Selecting among crystals of space group Pmmm that contain silicon by formation energy

We seek, among 8 crystals of space group Pmmm that contain silicon, a crystal whose formation energy is -0.4719 eV/atom, to within 0.0800 eV/atom. Candidates are calculated one after another with MACE-MPA-0 in MACE 0.3.16.

The mean nearest-neighbour distance of each candidate has been calculated before. The table that follows reports these results.

| candidate | mean nearest-neighbour distance (Å) |
|---|---|
| Si3SnO8 | 1.8136 |
| HfSiGe2O8 | 1.8844 |
| ZrTiSiGe | 2.6958 |
| TiTaSiGe | 2.6048 |
| Zr2SiGeO8 | 1.9342 |
| Hf2TaNbSi4 | 2.6273 |
| Ti3VSi2Ge2 | 2.5765 |
| Ti3VSi4 | 2.5662 |

For crystals of space group Pmmm that contain silicon, previous results link the two properties. A larger mean nearest-neighbour distance usually comes with a higher formation energy. This guides the choice.

1. For Zr2SiGeO8, the first candidate, the calculation yields -2.6917 eV/atom.
2. Since the value is too low, the next candidate should have a larger mean nearest-neighbour distance. For ZrTiSiGe (2.6958 Å), the result is -0.5089 eV/atom.

The result falls within the tolerance around the target. This crystal is therefore the one looked for, found after two runs.